### Finding the biaxial strain in the (001) plane at which In4TeSe2S (Cm) reaches a target mean nearest-neighbour distance

For In4TeSe2S (Cm), we look for the biaxial strain in the (001) plane that brings the mean nearest-neighbour distance to 2.8135 Å, within 0.0006 Å. The runs are done with MACE-MPA-0 in MACE. Runs can only be done at 0, +0.75, +1.5 and +2.25 %. Nothing in between is available.

A first run at 0 % gives a value of 2.8212 Å.

With the first run at an extreme setting giving too high a value, there was only one way to go, and +1.5 % was run next, giving 2.8139 Å. This meets the tolerance, which ends the search after two runs.